Finding a target volume per atom among crystals that contain oxygen

Out of 13 crystals that contain oxygen, we look for a crystal whose volume per atom comes to 11.703 Å³, allowing 0.400 Å³. Its volume per atom is computed candidate by candidate with r2SCAN+rVV10 in the unnamed code. For each candidate, the mean atomic mass is known in advance, as shown in the following table.

```
candidate         structure  mean atomic mass (u)
HfZnGe2O5              P3m1                    52
SrPbO2               Pmc2_1                    82
BaPbO2                 R-3m                    94
LaAlO3     cubic perovskite                    43
Y2O3                   Pbcn                    45
InHO                   Fddd                    44
BaBiClO2               Cmcm                    83
Li2NbBiO6               R-3                    41
SrCd3O4               Pm-3m                    61
TiPbTeO2               I4mm                    83
Ba2HfTiO6             Fm-3m                    60
SbO                   Pm-3m                    69
H5C9SClO                P-1                    12
```

For crystals that contain oxygen, earlier results suggest that the mean atomic mass and the volume per atom tend to rise together: a higher mean atomic mass mostly comes with a larger volume per atom. This guides the choice of candidates. The search begins with Li2NbBiO6, which yields 11.069 Å³. That result is too low, so a crystal with a higher mean atomic mass comes next: InHO, whose mean atomic mass is 44 u. It gives 11.794 Å³. For InHO we obtain 11.794 Å³, close enough to 11.703 Å³, so the search is complete after two runs.